**Finding a crystal with a target surface energy among films that contain aluminium**

Among 11 films that contain aluminium, we look for a surface energy of 1.068 J/m², within 0.020 J/m², by computing one candidate at a time with EAM in LAMMPS.

We list the mean nearest-neighbour distance of all candidates, taken from earlier calculations, in the table below.

```
candidate     crystal structure    film  mean nearest-neighbour distance (Å)
Al5Ag(100)                 C2/m  21.2 Å                                 2.84
Al7Co(010)                 C2/m   7.1 Å                                 2.61
Al4CuPt(110)               Cmme   6.7 Å                                 2.59
Al2CoNi(100)             I4/mmm   6.1 Å                                 2.43
Al3Ag(11-20)              P-6m2  13.0 Å                                 2.78
AlAg8(100)               I4/mmm   4.3 Å                                 2.79
TiAl(100)                P4/nmm   5.6 Å                                 2.78
AlAg(11-20)                R-3m   8.7 Å                                 2.78
Al3Ni(010)                 Pnma  11.0 Å                                 2.44
AlCu5(001)                 P2/m  12.6 Å                                 2.55
Al4Ag3(100)                C2/m  11.4 Å                                 2.82
```

The choice of candidates follows a trend seen in earlier results for films that contain aluminium. In these, a larger mean nearest-neighbour distance usually comes with a lower surface energy.

For AlCu5(001), the first candidate, the calculation gives 1.298 J/m². The value exceeds the target. We therefore choose Al7Co(010), whose mean nearest-neighbour distance is larger at 2.61 Å, and obtain 1.394 J/m². Al7Co(010) departs from the expected trend and moves the value away from the target. Other factors than the mean nearest-neighbour distance play a role, and the search continues. Since the result is too high, the next candidate has a larger mean nearest-neighbour distance. TiAl(100) (2.78 Å) gives 1.296 J/m². To bring the value down, we move to Al4Ag3(100), which has a larger mean nearest-neighbour distance (2.82 Å). Its result is 1.062 J/m². This crystal is therefore the one we look for, and the search ends.